## A search among crystals of space group Pm that contain tin for a given maximum zone-centre phonon frequency without LO shift

Which of 12 crystals of space group Pm that contain tin has a maximum zone-centre phonon frequency without LO shift of 454 cm⁻¹, within 30 cm⁻¹? The maximum zone-centre phonon frequency without LO shift is calculated for one candidate at a time, with PET-OMAD-S in UPET.

The table below shows the mean nearest-neighbour distance for each candidate. The values come from earlier calculations.

| candidate | mean nearest-neighbour distance (Å) |
|---|---|
| Si3Ge2SnN8 | 1.79 |
| Sc2ZnSnN4 | 2.05 |
| Ge3Sn3N8 | 1.89 |
| Si5Sn3 | 2.44 |
| GeSn2Pb | 2.70 |
| Si5Ge4SnC2 | 2.16 |
| Sn2Pb6TeSe7 | 3.01 |
| Si7GeSn4 | 2.43 |
| Si4GeSnP8 | 2.28 |
| Cd6Sn2TeSe7 | 2.82 |
| Ge5SnN8 | 1.85 |
| Si4GeSnN8 | 1.77 |

We choose candidates using a trend in earlier results for crystals of space group Pm that contain tin. In these, the maximum zone-centre phonon frequency without LO shift is mostly lower when the mean nearest-neighbour distance is larger.

We start with Ge3Sn3N8, which gives 851 cm⁻¹. The value exceeds the target. Si7GeSn4, whose mean nearest-neighbour distance is larger at 2.43 Å, is calculated next. It gives 471 cm⁻¹. This crystal is the one we looked for. The search ends here.